PET-OMAD-S calculations in UPET are used to find at which biaxial strain in the (0001) plane the in-plane stress of MoN (NiAs type) equals 4.18 GPa, within 0.60 GPa. The accessible settings are limited to -1, -0.5, +0.5 and +1 %, and no intermediate values can be run.

At +0.5 %, the first run gives 2.85 GPa. It is known that more stretching needs more tensile stress. With the current value too low, the search moves to +1 %, and the run returns 5.64 GPa. Between the neighbouring settings +0.5 % and +1 % lies the target of 4.18 GPa, but neither result is within the tolerance. The nearest result belongs to +0.5 %, at 2.85 GPa. Interpolating linearly between the two gives about +0.74 % as the point where the target would be reached.